Calculations with PET-OMat-S+D3(BJ) in UPET determine the thickness of a film with (11-20) faces at which the mean nearest-neighbour distance of AlBPN (P3m1) comes to 1.7177 Å, within 0.0020 Å. Calculations are available only at 4.7, 6.3, 7.9 and 9.5 Å.

Starting at 7.9 Å gives 1.7110 Å. The value is too low. With only one run, the direction is unknown, so 9.5 Å is tried next and gives 1.7184 Å. The result is within the tolerance, so the search stops here, after two runs.